## Search for a specified longitudinal speed of sound in crystals of space group Im-3m

This section identifies which of 13 crystals of space group Im-3m reaches a longitudinal speed of sound of 4.452 km/s to within 0.060 km/s. Each candidate is calculated in turn with EAM in LAMMPS. Earlier calculations provide the volume per atom of each candidate, listed as follows.

| candidate | volume per atom (Å³) |
|---|---|
| Ta3Mo5 | 16.4 |
| Ta7Ag | 18.1 |
| AgMo7 | 15.9 |
| TaW7 | 16.1 |
| FeMo7 | 15.2 |
| Fe7Pt | 11.5 |
| Al12CuPt3 | 15.3 |
| Fe7W | 12.1 |
| CoW7 | 15.6 |
| Fe4Co3Ni | 11.4 |
| Al12AgAu3 | 16.8 |
| Al12Ag3Au | 16.7 |
| Al12Cu3Pt | 15.5 |

Among crystals of space group Im-3m, a larger volume per atom mostly goes with a lower longitudinal speed of sound, according to earlier results. The search uses this trend. We start with CoW7, which gives 5.035 km/s. Being above the target, the result calls for a larger volume per atom. The next candidate, Ta7Ag at 18.1 Å³, gives 4.003 km/s. A straight line through the last two results puts the target at a volume per atom of about 17.0 Å³. Of the remaining candidates, Al12AgAu3 comes nearest (16.8 Å³), and it gives 4.419 km/s. With a result matching 4.452 km/s, this crystal is the one sought, identified after three runs.